A computational search of crystals that contain aluminium for a specified maximum lasting d-shell moment

We search 12 crystals that contain aluminium for one with a maximum lasting d-shell moment of 0.161 μB to within 0.010 μB, computing each candidate in turn with PBEsol+DMFT in w2dynamics 1.1.5 on the bands of Quantum ESPRESSO 7.5. The structures used here were obtained from an earlier relaxation with r2SCAN. DMFT describes the paramagnet at 600 K. For each candidate, the maximum instantaneous d-shell moment is known from earlier calculations and is listed below.

```json
[
  {"candidate": "Ti2AlW (P4_2/mmc)", "max. instantaneous moment of a d shell (μB)": 1.65},
  {"candidate": "Al2Co (I4_1/amd)", "max. instantaneous moment of a d shell (μB)": 1.31},
  {"candidate": "Al3GaRu2 (C2)", "max. instantaneous moment of a d shell (μB)": 1.42},
  {"candidate": "Al2CoNi (Heusler)", "max. instantaneous moment of a d shell (μB)": 1.34},
  {"candidate": "Al4RuOs (Pmc2_1)", "max. instantaneous moment of a d shell (μB)": 1.39},
  {"candidate": "TiNbAl6 (P4/mmm)", "max. instantaneous moment of a d shell (μB)": 1.72},
  {"candidate": "VAl (Cmmm)", "max. instantaneous moment of a d shell (μB)": 1.88},
  {"candidate": "MnAlCo2 (P4/mmm)", "max. instantaneous moment of a d shell (μB)": 3.49},
  {"candidate": "V2Al (I4/mmm)", "max. instantaneous moment of a d shell (μB)": 1.91},
  {"candidate": "Ti6AlSnC2 (Fm-3m)", "max. instantaneous moment of a d shell (μB)": 1.61},
  {"candidate": "Mn2Al (I4/mmm)", "max. instantaneous moment of a d shell (μB)": 2.00},
  {"candidate": "Al3Rh2 (P-3m1)", "max. instantaneous moment of a d shell (μB)": 1.10}
]
```

Guided by earlier results for crystals that contain aluminium, in which the maximum lasting d-shell moment is mostly larger where the maximum instantaneous d-shell moment is larger, the search proceeds accordingly.

First, MnAlCo2 is calculated, yielding 3.275 μB. Too high: the next candidate needs a smaller maximum instantaneous d-shell moment. Al2CoNi, at 1.34 μB, yields 0.344 μB. A straight line through the last two results puts the target at a maximum instantaneous d-shell moment of about 1.21 μB. Of the remaining candidates, Al2Co comes nearest (1.31 μB) and gives 0.160 μB. With the target of 0.161 μB met, this crystal is the one sought, found after three runs.